Using CP2K 2026.2 with LDA, we change the strain along [010] under uniaxial stress for Y4AsClO4 (P2/m) until its volume per atom lies within 0.007 Å³ of 16.216 Å³. No setting other than -1, -0.5, 0, +0.5 and +1 % can be run.

At +0.5 %, the first result is 16.279 Å³. So far the result is too high, and stretching a crystal usually gives it more volume. The search therefore moves to 0 % and obtains 16.245 Å³. From a straight line through the last two points, the target lies at about -0.43 %. At -0.5 %, the nearest available setting, the run gives 16.212 Å³. That meets the target 16.216 Å³ within the tolerance. Search complete after three runs.